## Which biaxial strain in the (0001) plane gives V3Ga3N8 (P-6) the wanted mean nearest-neighbour distance

This search sought the biaxial strain in the (0001) plane giving V3Ga3N8 (P-6) a mean nearest-neighbour distance of 1.779 Å, within 0.001 Å. All runs used PET-OMAD-S with UPET. Runs were possible only at -2, -1, 0, +1 and +2 %.

At +2 %, the first run gave 1.805 Å.

The last value came out too high. As stretching a crystal usually moves its atoms apart, the appropriate side was clear, and +1 % produced 1.798 Å.

From a straight line through the last two points, the target lay at about -1.7 %. A run at the nearest available setting, -2 %, returned 1.779 Å.

The tolerance was met at this point, and the search for 1.779 Å was complete.